At which biaxial strain in the (100) plane does the volume per atom of SnO2 (rutile) reach 12.680 Å³, within 0.030 Å³? Calculations with MACE-MPA-0 in MACE answer this. We can run the calculation at -3, -1.5, 0, +1.5 and +3 % only.

We begin at 0 % and get 12.534 Å³. At this point the value is too low. The next setting follows from a known fact: stretching a crystal usually gives it more volume. So we take +1.5 %. This gives 12.677 Å³. This is within the tolerance of the target value. We stop here after two runs.